At which biaxial strain in the (001) plane does the mean nearest-neighbour distance of AlGa3P4 (Cm) reach 2.3925 Å, within 0.0010 Å? This is determined by calculations with MACE-MPA-0 in MACE. No settings other than -1.5, 0, +1.5 and +3 % were considered in the calculations.

A first run is made at 0 %. It gives 2.3843 Å. The next run used +3 %, which gave 2.3982 Å. This setting was chosen on the side indicated by physics, since stretching a crystal usually moves its atoms apart and the preceding value was too low. A linear estimate through the last two results gives about +1.8 %. The closest available setting, +1.5 %, is used next and yields 2.3921 Å. This value lies within the tolerance, so the search was concluded after three runs.